## A target band gap among crystals that contain selenium

This search covers 11 crystals that contain selenium. The goal is a band gap of 1.050 eV, within 0.060 eV. Each candidate is calculated in turn with HSE06 in VASP. The input structures had been relaxed with r2SCAN.

The table below gives the known mean atomic mass of every candidate.

```
candidate         structure  mean atomic mass (u)
AlGaCu2Se2S2             C2                    56
Mn2GaAgSe4            I-42m                    75
Ba4Y2ScGaSe10            Cm                    91
Rb2Se          antifluorite                    83
LuScAl2Se6           P2_1/c                    75
HgPbSeS                Pmm2                   130
Ga2CuAgSe4               P1                    78
ScTlSe2                R-3m                   102
Zr4Se5S3                 P1                    71
SnPb2Te2Se            P-3m1                   145
Ga2In2Te3Se            Fmm2                   104
```

Candidates are chosen with one trend in mind. In earlier results for crystals that contain selenium, those with a higher mean atomic mass mostly show a smaller band gap.

The first crystal tried is Ga2In2Te3Se, with a band gap of 0.732 eV. The value is too low. The next crystal, Ba4Y2ScGaSe10, has a lower mean atomic mass of 91 u. The result is 2.009 eV. By a straight line through the last two results, the target lies near a mean atomic mass of 101 u. The next candidate is ScTlSe2, with 102 u. It gives 1.102 eV. The search is complete after three runs. This crystal meets the target.